## Adjusting the strain along [0001] under uniaxial stress to set the density of Al2GaInO6 (R3)

Calculations at the PBEsol level in Quantum ESPRESSO 7.5 were used to locate the strain along [0001] under uniaxial stress at which Al2GaInO6 (R3) attains a density of 5.64 g/cm³, to within 0.01 g/cm³. Runs can be carried out only at -2, -1, 0, +1 and +2 %, with no intermediate settings.

At 0 %, the initial run returns 5.68 g/cm³.

With the current value too high, the choice of the next setting follows from the fact that stretching a crystal usually lowers its density. Accordingly, +1 % is calculated next and yields 5.64 g/cm³.

This value is within the tolerance, so the search ends after two runs.